**Adjusting the strain along [010] under uniaxial stress until LiNbO3 (C2/m) has the required transverse strain**

Which strain along [010] under uniaxial stress puts the transverse strain of LiNbO3 (C2/m) at 0.10 %, within 0.01 %? Calculations with PBEsol in Quantum ESPRESSO 7.5 settle it. Runs are only available at -1.6, -0.8, +0.8 and +1.6 %.

At +1.6 % the result is −0.10 %.

So far the result is too low. Because a crystal that is stretched in one direction usually shrinks across it, the setting moves to +0.8 %, which gives −0.05 %.

The last two runs, joined by a straight line, put the target near −1.60 %. The closest available, −1.6 %, gives 0.14 %.

A straight line through the last two runs reaches the target at about −1.09 %. The nearest available setting is −0.8 %, which gives 0.10 %.

That meets the target of 0.10 % within the tolerance, so no further runs are needed.